**The band gap of crystals that contain oxygen and the search for a prescribed value**

Among 9 crystals that contain oxygen, a crystal is sought whose band gap is 4.665 eV, to within 0.100 eV. For this purpose the band gap is calculated candidate by candidate with DD-RSH-CAM using VASP. All calculations were performed on structures that had been relaxed with HSE06 beforehand. The table below lists the known mean atomic mass of each candidate.

| candidate | structure | mean atomic mass (u) |
|---|---|---|
| BiVO4 | I4_1/amd | 53.99 |
| PbTiO3 | P4mm | 60.61 |
| Li3NbO4 | I-43m | 22.22 |
| SnO2 | P6_322 | 50.24 |
| SrTiO3 | R-3c | 36.70 |
| SrZrO3 | R-3c | 45.37 |
| TiO2 | Fd-3m | 26.62 |
| Li3BiO4 | I-43m | 36.72 |
| BaPb3O4 | I4mm | 102.87 |

Earlier results for crystals that contain oxygen show that those with a higher mean atomic mass mostly have a smaller band gap. This is used to guide the choice of candidates. The search begins with SrZrO3, and its band gap is found to be 6.435 eV. This result is too high, so a crystal with a higher mean atomic mass is taken next: PbTiO3, with a mean atomic mass of 60.61 u. It gives 4.072 eV. If the last two results are joined by a straight line, the target corresponds to a mean atomic mass of about 56.79 u. Among the remaining crystals, BiVO4, at 53.99 u, lies nearest. It yields 4.734 eV. With this, the crystal that was sought has been found.